### Finding the biaxial strain in the (001) plane that gives ZnCdSeS (Pmm2) a chosen in-plane stress

Here the biaxial strain in the (001) plane serves as the setting to be tuned. The goal is an in-plane stress of -0.861 GPa for ZnCdSeS (Pmm2), within 0.080 GPa, as calculated with SevenNet-0 in SevenNet. Each calculation must use one of the settings -1.6, -0.8, +0.8 and +1.6 %. Settings outside this list are not available.

Starting at -0.8 %, the calculation returns -0.411 GPa.

The value obtained so far was too high. It is known that more stretching needs more tensile stress. The next run therefore used -1.6 %, on the side this points to. It gave -0.845 GPa. The search is complete after two runs. At -1.6 %, the value is -0.845 GPa.